### Finding a crystal with a wanted mean nearest-neighbour distance among crystals of two elements

In this example, the question is which of 14 crystals of two elements has a mean nearest-neighbour distance of 2.005 Å, within 0.040 Å. We calculate the mean nearest-neighbour distance for one candidate at a time, using PET-OMAD-S in UPET 0.3.1.

To guide the choice, the table below gives the known mean atomic mass for every candidate.

\begin{tabular}{lrr}
\hline
candidate & structure & mean atomic mass (u) \\
\hline
Al2S3 & R-3c & 30.03 \\
ReSi & P2\_13 & 107.15 \\
AlIn3 & P4/mmm & 92.86 \\
Li2F & CdI2 type & 10.96 \\
AlAs & NiAs type & 50.95 \\
Si2C3 & I-4m2 & 18.44 \\
Bi3Sb & R3m & 187.17 \\
TiW4 & I4/m & 156.65 \\
SiGe11 & P3m1 & 68.92 \\
NiAs2 & C2/c & 69.51 \\
Ti2N & rutile & 36.58 \\
Ta2Se3 & P2\_1/m & 119.76 \\
Pt3Ge2 & Cmcm & 146.10 \\
TiMo & P2\_1/m & 71.91 \\
\hline
\end{tabular}

Among crystals of two elements, those with a higher mean atomic mass have mostly shown a larger mean nearest-neighbour distance in earlier results. That rule guides the choice here.

The first candidate is AlIn3, and its mean nearest-neighbour distance comes out as 3.093 Å. The value lies above the target. A crystal with a lower mean atomic mass is therefore next: Li2F, whose mean atomic mass is 10.96 u. It gives 1.998 Å. That does it: Li2F gives 1.998 Å, within range of 2.005 Å, after two runs.